# Screening crystals that contain aluminium for a given density

The density of 10 crystals that contain aluminium is calculated one candidate after another with MACE-MPA-0 in MACE, until one is within 0.20 g/cm³ of 4.49 g/cm³. For all candidates the mean atomic mass is known in advance. The values are:

<table>
<tr><th>candidate</th><th>structure</th><th>mean atomic mass (u)</th></tr>
<tr><td>Al4GaBN6</td><td>P3m1</td><td>22.71</td></tr>
<tr><td>La2Al8Ni</td><td>P4/mmm</td><td>50.22</td></tr>
<tr><td>TiAl2CoNi2</td><td>Amm2</td><td>46.36</td></tr>
<tr><td>Ti4AlAsC2</td><td>P-6m2</td><td>39.67</td></tr>
<tr><td>Al2PN</td><td>Pmc2_1</td><td>24.74</td></tr>
<tr><td>Al7CoW4</td><td>Imm2</td><td>81.93</td></tr>
<tr><td>AlInCd2O5</td><td>P6_3/mmc</td><td>49.62</td></tr>
<tr><td>AlCu2Ag</td><td>Heusler</td><td>65.49</td></tr>
<tr><td>Al2Cd3Pt3</td><td>Pmm2</td><td>122.05</td></tr>
<tr><td>Al5Co</td><td>R-3c</td><td>32.31</td></tr>
</table>

For crystals that contain aluminium, earlier results indicate that the density is mostly higher when the mean atomic mass is higher. This rule guided the next choice.

The first calculation is for Al2PN and gives 2.76 g/cm³. The result is too low, so a crystal with a higher mean atomic mass is chosen next: Ti4AlAsC2, with 39.67 u. It gives 4.87 g/cm³. A straight line through the last two results puts the target at a mean atomic mass of about 36.98 u. Of the candidates left, Al5Co comes nearest, with 32.31 u, and it gives 3.71 g/cm³. Based on the results and the rule used to guide the search, the crystal sought should have a mean atomic mass between 32.31 u and 39.67 u. None of the remaining candidates falls within these limits, so the search was stopped. The nearest value came from Ti4AlAsC2 (4.87 g/cm³).